A search among crystals of space group Pm for a crystal with a given minimum direct gap

Among 13 crystals of space group Pm, we seek one whose minimum direct gap equals 2.8 eV within 0.1 eV, evaluating the candidates one after another with PBE in VASP 6.6.1. For each candidate, the formation energy has already been calculated, and these values are collected in the following table.

```
candidate     formation energy (eV/atom)
AlIn3AsP3                        −0.3064
BaSr7Zn4S12                      −1.6589
MgCdPb2O4                        −1.3978
Sc5Al3N8                         −1.5733
WSi2PbO8                         −2.0070
ScAl2InCd2O8                     −2.2116
Zn5Ge3O8                         −1.2289
ScIn2BN4                         −0.2879
Sb2As2Te5Se                      −0.0639
Zn2Cd2SeS3                       −0.6567
ZrSiC2                           −0.1391
AlIn2BN4                         −0.1610
ZrHf2Pb3O9                       −2.5572
```

Previous results for crystals of space group Pm suggest that their minimum direct gap mostly falls as the formation energy rises, being smaller where the formation energy is higher. This relation guided which candidates were tried. We begin with MgCdPb2O4, which gives 2.1 eV. Since the result lies below the target, we turn to a crystal with a lower formation energy, namely WSi2PbO8 (−2.0070 eV/atom), which yields 0.7 eV. Against the rule of thumb, the step to WSi2PbO8 moved the result away from the target. The formation energy is therefore not all that matters, and we carry on. To raise the result, we choose a crystal with a lower formation energy, ZrHf2Pb3O9 at −2.5572 eV/atom, which gives 2.9 eV. That places it within the tolerance, and the search concludes after three runs.